## Pressure required for a target band gap in AlInAsP (Pmm2)

For AlInAsP (Pmm2), the pressure giving a band gap of 1.79 eV, within 0.01 eV, is located through HSE06@PBE calculations in GPAW 26.7.0. Crystal structures were relaxed beforehand with PBEsol. The available settings are limited to 0, 1.5, 3 and 6 GPa. No other values can be run.

A first calculation at 6 GPa yields 1.66 eV. The opening run at the end of the available range fell short of the target. With one side excluded, 3 GPa is tried next. It gives 1.72 eV. A straight-line estimate gives about -0.5 GPa. The nearest setting, 0 GPa, yields 1.79 eV. This is close enough to 1.79 eV. The search is complete.

For reference, the runs described above are tabulated below in chronological order.

| pressure (GPa) | band gap (eV) |
|---|---|
| 6 | 1.66 |
| 3 | 1.72 |
| 0 | 1.79 |